# Searching among crystals that contain fluorine for a crystal with a chosen density

The question here is which of 13 crystals that contain fluorine has a density of 4.2 g/cm³, within 0.1 g/cm³. The density is calculated for one candidate at a time with PET-MAD-S 1.6 in UPET 0.3.1.

The mean atomic mass of every candidate is already known and is listed in the table below.

```
candidate   structure  mean atomic mass (u)
LaLuY2N3F3         Pm                  59.1
Rb2NaAlF6       Fm-3m                  33.5
MgCdPF          P-6m2                  46.7
LiBiF6            R-3                  41.2
NaClF2           R-3m                  24.1
InAsF4           Cmmm                  44.3
Cs2NF            Imm2                  74.7
LaScF6          P-3m1                  37.2
CuPbPF         P4/mmm                  80.2
Ca2YTaF12        C222                  36.1
BaF2             Pnma                  58.4
Li2PbF6          P321                  37.2
NaGaF4           R-3m                  28.1
```

In earlier results for crystals that contain fluorine, crystals whose mean atomic mass is higher mostly have a density that is higher, which serves as a guide for the selection.

Starting the search, Rb2NaAlF6 is calculated first and gives 3.9 g/cm³. With the last result too low, LaScF6 is chosen next for its higher mean atomic mass of 37.2 u. Its calculation gives 4.2 g/cm³. This crystal satisfies the target within the tolerance, which ends the search after two runs.